**Choice of biaxial strain in the plane normal to [111] for a required pressure in Pt (fcc)**

This memo tracks a search on Pt (fcc). The biaxial strain in the plane normal to [111] is varied until the pressure is 5.1 GPa within 0.5 GPa. All runs use PBE in the unnamed plane-wave code. The calculations cover -2.5, -2.08, -1.25, -0.83, +0.42, +0.83, +1.67, +2.08 and +2.5 %. No other settings are available.

Start at +2.5 %. Result: -4.5 GPa. The last result was too low. The next step follows because stretching a crystal lowers the pressure in it. It is +0.83 %, which gives -1.6 GPa. The last two points, joined by a straight line, hit the target near -3.03 %. Next run: -2.5 %. Result: 6.3 GPa. A linear estimate puts the target near -1.99 %. The run at -2.08 %, the nearest available, gives 5.0 GPa. That meets the target. -2.08 % gives 5.0 GPa. The search took four runs.